## Screening zinc vacancies in crystals that contain sulfur for a target defect formation energy

Among 13 zinc vacancies in crystals that contain sulfur, we look for a defect formation energy of 2.570 eV, to within 0.040 eV, running SevenNet-0 in SevenNet for one candidate after another.

The outward shift of the neighbours of each candidate is known from earlier calculations, as listed below.

| candidate | crystal structure | defect | mean outward shift of neighbours (Å) |
|---|---|---|---|
| Zn3Cd2Se4S | R3m | Zn vacancy (site 1 of 3), cell of 29 atoms | -0.122 |
| Zn5Se4S | R3m | Zn vacancy (site 5 of 5), cell of 29 atoms | -0.154 |
| Zn3HgS4 | Pm | Zn vacancy (site 3 of 3), +2% biaxial strain in the (010) plane, cell of 31 atoms | -0.031 |
| Zn2Hg2SeS3 | P3m1 | Zn vacancy (site 2 of 2), cell of 31 atoms | -0.011 |
| MgZnCd2S4 | P3m1 | Zn vacancy, cell of 31 atoms | 0.061 |
| Zn5Cd2Se2S5 | R3m | Zn vacancy (site 1 of 5), cell of 41 atoms | 0.055 |
| Zn3SeS2 | P3m1 | Zn vacancy (site 2 of 6), cell of 35 atoms | -0.048 |
| Zn6Cd2SeS7 | P3m1 | Zn vacancy (site 3 of 6), cell of 47 atoms | 0.020 |
| Mg2Zn3S5 | R3m | Zn vacancy (site 2 of 3), cell of 29 atoms | 0.054 |
| Zn4SO3 | P-43m | Zn vacancy, cell of 31 atoms | 0.147 |
| ZnS | P6_3mc | Zn vacancy (site 3 of 3), cell of 35 atoms | -0.055 |
| MgZn2BeS4 | R3m | Zn vacancy (site 1 of 2), cell of 31 atoms | -0.085 |
| Zn2SeS | P-4m2 | Zn vacancy, cell of 31 atoms | -0.081 |

Earlier results for zinc vacancies in crystals that contain sulfur show that those with a larger outward shift of the neighbours mostly have a higher defect formation energy. This guides the choice.

First up: the Zn vacancy in Zn5Cd2Se2S5, with a defect formation energy of 3.389 eV.

Since the result exceeds the target, the Zn vacancy in Zn3Cd2Se4S follows, with a smaller outward shift of the neighbours of -0.122 Å, and yields 2.725 eV.

With the value too high, the Zn vacancy in Zn5Se4S is tried next for its smaller outward shift of the neighbours of -0.154 Å. Result: 2.552 eV.

With a result matching 2.570 eV, this crystal is the one looked for. It took three runs.